Goal: among 15 crystals that contain fluorine, a crystal with a minimum direct gap of 7.178 eV (within 0.200 eV). Each candidate was run singly with G0W0@PBE in VASP. Geometry: relaxed with PBEsol prior to the calculations recorded here. The table gives the known mean atomic mass of every candidate.

| candidate | structure | mean atomic mass (u) |
|---|---|---|
| KBe2BO3F2 | R32 | 17 |
| KNa2AlF6 | Fm-3m | 23 |
| KHF2 | I4/mcm | 20 |
| Li2SnF6 | P-31m | 27 |
| KZnF3 | cubic perovskite | 32 |
| SrCdF4 | P4/mmm | 46 |
| Ag2PtF6 | P-3m1 | 58 |
| RbCdF3 | cubic perovskite | 51 |
| KF | rock salt | 29 |
| LaSF | P4/nmm | 63 |
| TaO2F | P4/mmm | 58 |
| K2PtF6 | P-3m1 | 43 |
| ZnF2 | rutile | 34 |
| BaHgF4 | R-3m | 69 |
| CaBrF | P4/nmm | 46 |

Previous results for crystals that contain fluorine had shown that the minimum direct gap was mostly smaller where the mean atomic mass was higher. This was used to pick candidates. Started with KNa2AlF6, which gave 9.402 eV. Since the value was too high, the next candidate needed a higher mean atomic mass. ZnF2, at 34 u, was run and gave 7.141 eV. Its result lay within the tolerance, so this was the crystal looked for. The search ended after two runs.